## Finding a crystal with the wanted mean nearest-neighbour distance among crystals of space group Cm

Which of 8 crystals of space group Cm has a mean nearest-neighbour distance of 1.731 Å, within 0.030 Å? We calculate the mean nearest-neighbour distance one candidate at a time with r2SCAN in VASP 6.6.1.

For each candidate we already know the mean atomic mass, as listed below.

```
candidate   mean atomic mass (u)
Si7GeC8                    22.83
Hf3Nb4C3N4                 71.37
LaTa2AlO8                  54.65
ZnCd2HgS4                  77.38
ZnIn2Te3Se                108.11
Al3BN4                     18.47
Zr2WMoN4                   64.78
AlGa4InSb6                 95.94
```

For crystals of space group Cm, earlier results link a higher mean atomic mass to a larger mean nearest-neighbour distance in most cases, and we pick candidates accordingly.

1. For ZnIn2Te3Se, the first candidate, we get 2.604 Å.
2. We need a lower result, so we take Al3BN4, with a lower mean atomic mass of 18.47 u. The calculation gives 1.721 Å.

This is the crystal we look for, and no further candidates are needed.